Locating a crystal with a given band gap among films with (11-20) faces that contain nitrogen

Which of 11 films with (11-20) faces that contain nitrogen has a band gap of 3.6 eV, to within 0.1 eV? We calculate the band gap with r2SCAN in the unnamed plane-wave code, one candidate at a time.

Earlier calculations give the following values of mean nearest-neighbour distance for the candidates.

```json
[
  {"candidate": "MgZn2N2(11-20)", "crystal structure": "P-3m1", "film": "8.3 Å", "mean nearest-neighbour distance (Å)": 2.04},
  {"candidate": "AlBPN(11-20)", "crystal structure": "P3m1", "film": "11.1 Å", "mean nearest-neighbour distance (Å)": 1.72},
  {"candidate": "TiTaCN(11-20)", "crystal structure": "R3m", "film": "4.6 Å", "mean nearest-neighbour distance (Å)": 2.09},
  {"candidate": "ScAl6In2N9(11-20)", "crystal structure": "–", "film": "10 Å, Sc at the surface", "mean nearest-neighbour distance (Å)": 1.90},
  {"candidate": "Al3InN4(11-20)", "crystal structure": "P3m1", "film": "6.4 Å", "mean nearest-neighbour distance (Å)": 1.85},
  {"candidate": "TiMo3C2N2(11-20)", "crystal structure": "P-3m1", "film": "5.7 Å", "mean nearest-neighbour distance (Å)": 2.03},
  {"candidate": "MoN(11-20)", "crystal structure": "WC type", "film": "10.0 Å", "mean nearest-neighbour distance (Å)": 2.13},
  {"candidate": "InBPN(11-20)", "crystal structure": "P3m1", "film": "5.1 Å", "mean nearest-neighbour distance (Å)": 1.74},
  {"candidate": "GaInSbN(11-20)", "crystal structure": "R3m", "film": "7.7 Å", "mean nearest-neighbour distance (Å)": 2.14},
  {"candidate": "BN(11-20)", "crystal structure": "wurtzite", "film": "5.1 Å", "mean nearest-neighbour distance (Å)": 1.46},
  {"candidate": "Ta6C2N(11-20)", "crystal structure": "P312", "film": "10.8 Å", "mean nearest-neighbour distance (Å)": 2.11}
]
```

Earlier results for films with (11-20) faces that contain nitrogen show that those with a larger mean nearest-neighbour distance mostly have a smaller band gap. This guides the choice of the next candidate.

For the first candidate, TiMo3C2N2(11-20), the calculation gives 0.0 eV. Since this falls short, we choose a candidate with a smaller mean nearest-neighbour distance, namely BN(11-20) (1.46 Å). Its result is 4.6 eV. The value exceeds the target, so we turn to a crystal with a larger mean nearest-neighbour distance. For AlBPN(11-20), at 1.72 Å, the result is 1.8 eV. The search ends without a match. On the results so far and the rule guiding the search, the crystal sought should have a mean nearest-neighbour distance between 1.46 Å and 1.72 Å, yet none of the untried candidates falls in that range. The closest result was that of BN(11-20), at 4.6 eV.